Calculations with PET-MAD-S 1.6 in UPET are used to find which of 10 crystals of space group I-4m2 that contain phosphorus has a shear modulus of 41.54 GPa to within 0.80 GPa, treating one candidate at a time. The formation energy of each candidate is known from earlier calculations and is listed below.

| candidate | formation energy (eV/atom) |
|---|---|
| In5SbAs2P2 | -0.3252 |
| Al2GaAsP2 | -0.6182 |
| Al3Ga2As4P | -0.5652 |
| AlIn2As2P | -0.4486 |
| Al8Sb4As3P | -0.4064 |
| Al2GaAs2P | -0.5906 |
| Al5As2P3 | -0.6822 |
| Al3AsP2 | -0.6899 |
| In3Sb2P | -0.2395 |
| AlIn2SbP2 | -0.3660 |

In earlier results for crystals of space group I-4m2 that contain phosphorus, the formation energies and shear moduli mostly move in opposite directions: a higher formation energy goes with a lower shear modulus. The search draws on this.

The first candidate is In3Sb2P, with a calculated shear modulus of 23.46 GPa. This is below the target, so a crystal with a lower formation energy is taken next. The choice is Al3Ga2As4P, whose formation energy is -0.5652 eV/atom, and it gives 41.14 GPa. This satisfies the tolerance, so the crystal is the one sought. The search required two runs in total.